We search 9 crystals of space group P4mm for a maximum zone-centre phonon frequency without LO shift of 600.1 cm⁻¹, within 10.0 cm⁻¹. Candidates are calculated one by one with rev-vdW-DF2 in VASP.

We already know the mean nearest-neighbour distances from earlier calculations. They are:

```
candidate  mean nearest-neighbour distance (Å)
GeSnO2                                  2.1360
ZnSnS2                                  2.5101
MgSnSe2                                 2.6855
Ge4TeSe3                                2.6464
MgSnS2                                  2.5522
CdPbO2                                  2.2661
MgCuO2                                  1.9624
Fe2SeS                                  2.1939
CaSnO2                                  2.2155
```

A guide for crystals of space group P4mm: when the mean nearest-neighbour distance is larger, the maximum zone-centre phonon frequency without LO shift is mostly lower. Earlier results show this.

MgSnS2 is tried first. Its maximum zone-centre phonon frequency without LO shift is 366.1 cm⁻¹.

The value is too low. Next comes GeSnO2, whose mean nearest-neighbour distance is smaller, at 2.1360 Å. It gives 462.1 cm⁻¹.

The result falls short of the target, so a smaller mean nearest-neighbour distance is needed. MgCuO2 has 1.9624 Å and gives 703.2 cm⁻¹.

After three runs, no crystal reached the target of 600.1 cm⁻¹. The results and the search rule point to a mean nearest-neighbour distance between 1.9624 Å and 2.1360 Å. None of the untried candidates falls there. The closest was MgCuO2, with 703.2 cm⁻¹.